Using Quantum ESPRESSO with PBEsol, we search for the share of Li replaced by Zn at which the lattice parameter a of Li (hcp) comes to 2.893 Å within 0.020 Å. Runs are only possible at the following settings: 0, 12.5, 75 and 100 %.

At 100 %, the starting point, the result is 2.635 Å.

Next came 12.5 %, which gave 2.906 Å. It was chosen because the first run, made at the outermost setting, had produced a value that was too low, leaving only the settings on one side. Since this lies within the tolerance, no further runs are needed.